Question: which of 12 crystals that contain selenium has an effective hole mass of 3.08 mₑ, within 0.04 mₑ? We calculate the effective hole mass one candidate at a time, using PBE in Quantum ESPRESSO 7.5. We did not relax the structures again here. They had already been relaxed with PBEsol. The table below shows the minimum direct gap for each candidate. These values come from earlier calculations.

\begin{tabular}{lr}
\hline
candidate & minimum direct gap (eV) \\
\hline
In4SeS3 (Pm) & 1.438 \\
Cd2SeS (P3m1) & 0.746 \\
Zn4PbSe5 (R3m) & 1.187 \\
La8Te3Se3N4 (Pm) & 0.730 \\
MgZn4Se5 (R3m) & 1.451 \\
La8Se3S3N4 (Pm) & 1.551 \\
BeCd2Se3 (P3m1) & 1.009 \\
K4TiSe4 (P-43m) & 2.254 \\
Mg2Cd4SeS5 (P3m1) & 1.036 \\
Zn4TeSe3 (P3m1) & 0.596 \\
GaAgTeSe (Cc) & 0.311 \\
Cd4Pb2SeS5 (P3m1) & 1.203 \\
\hline
\end{tabular}

Among crystals that contain selenium, a larger minimum direct gap mostly goes with a larger effective hole mass. This comes from earlier results. It helps us pick the next candidate.

1. For La8Se3S3N4, the first candidate, we get 1.08 mₑ.
2. Below target. The next choice is K4TiSe4, with a larger minimum direct gap of 2.254 eV. Its result is 3.10 mₑ.

This is the crystal the search was after. It took two runs to find it.